### Screening crystals of two elements for a target Debye temperature

Which of 11 crystals of two elements has a Debye temperature of 360.28 K, within 10.00 K? The candidates are calculated one by one with WC in Quantum ESPRESSO. Values of the volume per atom, known from earlier calculations, are tabulated below for all candidates.

\begin{tabular}{lr}
\hline
candidate & volume per atom (Å³) \\
\hline
HgTe (zinc blende) & 34.935 \\
PbSe (rock salt) & 28.399 \\
TiPt3 (Cu3Au type) & 14.899 \\
LaMg (CsCl type) & 29.951 \\
Al3Rh (Cu3Au type) & 14.220 \\
TiZn3 (Cu3Au type) & 14.288 \\
YN (rock salt) & 14.371 \\
TiPd3 (Cu3Au type) & 14.573 \\
Al2Co (antifluorite) & 14.684 \\
ZnSe (zinc blende) & 22.342 \\
SiO2 (P3\_121) & 12.876 \\
\hline
\end{tabular}

The choice is guided by earlier results for crystals of two elements, in which those with a larger volume per atom mostly have a lower Debye temperature.

The first candidate is ZnSe, whose Debye temperature comes out as 272.79 K. Since the value is too low, a candidate with a smaller volume per atom follows, namely Al2Co with 14.684 Å³. The calculation gives 478.54 K. With the value too high, TiPt3 is chosen next for its larger volume per atom of 14.899 Å³. Its result is 354.89 K. This crystal is therefore the one sought, and the search ends.